A prescribed maximum zone-centre phonon frequency without LO shift for Cu3Au (Cu3Au type) and the pressure required to reach it

The aim is to find the pressure that brings the maximum zone-centre phonon frequency without LO shift of Cu3Au (Cu3Au type) to 239.38 cm⁻¹, within 2.00 cm⁻¹. This is done by a sequence of calculations with PBEsol in Quantum ESPRESSO 7.5. The settings open to calculation are restricted to 0, 4, 8 and 12 GPa.

The first run, at 0 GPa, gives 226.71 cm⁻¹.

The first run was made at the outermost setting available, and the value it gave lies below the target. Only settings on one side therefore remain, and the next run is made at 4 GPa, which gives 238.49 cm⁻¹.

The tolerance is thereby met, and no further runs are needed.